The question: which of 11 crystals of space group I4/m has a mean nearest-neighbour distance of 2.7330 Å, within 0.0300 Å? The mean nearest-neighbour distance is calculated with PET-OMAD-S in UPET 0.3.1, for one candidate at a time. We start from the mean atomic mass, which is known for all candidates:

| candidate | mean atomic mass (u) |
|---|---|
| Sn4O5 | 62 |
| Hf5Te4 | 156 |
| Ti5S4 | 41 |
| Sc4InN5 | 36 |
| Sr2TiSnO6 | 44 |
| Ti5Te4 | 83 |
| Ti5Se4 | 62 |
| Na4IrO4 | 39 |
| W4Mo | 166 |
| Nb4N5 | 49 |
| HfPbO3 | 87 |

We use a rule from earlier results for crystals of space group I4/m. A higher mean atomic mass usually comes with a larger mean nearest-neighbour distance. This guides the choice. We begin with Ti5S4. It gives 2.4360 Å. The result is below the target. We move to HfPbO3, with a higher mean atomic mass of 87 u. Its result is 2.0130 Å. HfPbO3 does not follow the rule of thumb. Its result is further from the target. Other things besides the mean atomic mass matter, so we press on. A higher mean atomic mass should bring the value up. So we try W4Mo, at 166 u. The result is 2.7254 Å. The search ends here. This crystal is the one.